Which of 10 crystals of space group Pmma has a density of 10.753 g/cm³, within 0.300 g/cm³, is settled here by calculating the candidates one after another with PBEsol in VASP. Already known for all candidates, the mean atomic mass is collected in the table below.

```
candidate,mean atomic mass (u)
ZnCdGeO4,44.92
CuAu3Sn4,141.16
ZnCdSnO4,51.50
CrWO6,41.48
NbWCO,76.19
Na2Mg2SbAs,48.55
MgZn,44.84
SiC,20.05
HfNi2Si,80.99
HfTiGe2,92.90
```

Among crystals of space group Pmma, a higher mean atomic mass has mostly gone with a higher density in earlier results, and the choice of candidates follows this.

1. With SiC as the first candidate, the result is 3.129 g/cm³.
2. The result is too low, so the next candidate should have a higher mean atomic mass: HfTiGe2, at 92.90 u, which gives 9.128 g/cm³.
3. With the value too low, CuAu3Sn4 follows, having a higher mean atomic mass of 141.16 u. It gives 10.882 g/cm³.

The tolerance is satisfied, which identifies this crystal as the one the search was looking for.